At what biaxial strain in its plane does the electron affinity of ZrSnN2Cl2 (single layer) come to 5.936 eV, within 0.009 eV? The runs below, done with PBEsol in GPAW with local orbitals, answer this. I should say that runs are possible at -2, -1, 0, +1 and +2 % and at nothing in between.

The first run, at 0 %, gave 5.870 eV. This is below the target, but a single run doesn't show which way to move. A second run at +1 % gave 5.906 eV. A linear estimate from the last two runs gives about +1.8 %. The next run was therefore at +2 %, the nearest available setting, with a result of 5.931 eV. That meets the target within the tolerance, so there was no need to go further. In all, the search used three runs.